For 9 crystals of four elements, the volume per atom is calculated successively with vdW-DF-C09 in SIESTA 5.4.2 until one is found with a value of 29.989 Å³, within 0.700 Å³.

For all candidates, the mean atomic mass is available beforehand and appears in the table that follows.

<table>
<tr><th>candidate</th><th>structure</th><th>mean atomic mass (u)</th></tr>
<tr><td>GaSb3Te5Se</td><td>Pm</td><td>115.20</td></tr>
<tr><td>Nb2SnPbO6</td><td>P4/mmm</td><td>60.77</td></tr>
<tr><td>Cs2MnTlCl6</td><td>Fm-3m</td><td>73.78</td></tr>
<tr><td>NbInP2Br2</td><td>P2/m</td><td>71.58</td></tr>
<tr><td>Al2GaInO6</td><td>P-3m1</td><td>33.45</td></tr>
<tr><td>Si3Ge2Sn2C3</td><td>P3m1</td><td>50.30</td></tr>
<tr><td>Li2BiSbS4</td><td>P4/mmm</td><td>59.11</td></tr>
<tr><td>Ga2In2AsN3</td><td>R3m</td><td>60.75</td></tr>
<tr><td>InSbTe2Se</td><td>R3m</td><td>114.15</td></tr>
</table>

For crystals of four elements, the mean atomic mass and the volume per atom have been found to rise together in most cases, which informs the selection of the next candidate.

Starting with Nb2SnPbO6, the calculated volume per atom amounts to 13.241 Å³. Since the value falls short of the target, the search turns to a crystal with a higher mean atomic mass, namely GaSb3Te5Se (115.20 u). The result is 30.399 Å³. The result matches the target of 29.989 Å³, so this crystal is the one sought, found after two runs.